## Target surface energy among films that contain molybdenum

Target: a surface energy of 2.8 J/m² within 0.1 J/m², among 9 films that contain molybdenum. Each candidate is calculated in turn with PBEsol in Quantum ESPRESSO.

Earlier calculations provide the mean nearest-neighbour distance of every candidate, listed below.

<table>
<tr><th>candidate</th><th>crystal structure</th><th>film</th><th>mean nearest-neighbour distance (Å)</th></tr>
<tr><td>WMo2Si6(001)</td><td>C222</td><td>19.8 Å</td><td>2.5171</td></tr>
<tr><td>NbW2Mo(010)</td><td>Cmm2</td><td>6.7 Å</td><td>2.6981</td></tr>
<tr><td>MoC(10-10)</td><td>NiAs type</td><td>7.5 Å</td><td>2.1194</td></tr>
<tr><td>MoN(10-10)</td><td>P6_3/mmc</td><td>4.9 Å</td><td>2.0683</td></tr>
<tr><td>WMo2(001)</td><td>Fmmm</td><td>6.7 Å</td><td>2.6557</td></tr>
<tr><td>WMo4(010)</td><td>Fmmm</td><td>4.4 Å</td><td>2.5503</td></tr>
<tr><td>ZrMoN2(11-20)</td><td>P-6m2</td><td>7.4 Å</td><td>2.0984</td></tr>
<tr><td>VWMoSi6(100)</td><td>Fmm2</td><td>4.5 Å</td><td>2.4809</td></tr>
<tr><td>WMo(010)</td><td>Cmme</td><td>6.7 Å</td><td>2.6565</td></tr>
</table>

For films that contain molybdenum, earlier results link a larger mean nearest-neighbour distance mostly to a higher surface energy. The search uses this to choose candidates. The first candidate is WMo2Si6(001), with a surface energy of 2.2 J/m². Too low. Next is NbW2Mo(010), whose mean nearest-neighbour distance is larger at 2.6981 Å, giving 3.3 J/m². The last two results, joined by a straight line, reach the target at a mean nearest-neighbour distance of about 2.6158 Å. Of the remaining crystals, WMo2(001) with 2.6557 Å is closest. It gives 3.2 J/m². The result is too high, so WMo4(010) follows, with a smaller mean nearest-neighbour distance of 2.5503 Å. It yields 3.1 J/m². Search ended without a match after four runs. From the results and the search rule, the wanted crystal should have a mean nearest-neighbour distance between 2.5171 Å and 2.5503 Å, but no untried candidate falls in that range. Closest result: WMo4(010), at 3.1 J/m².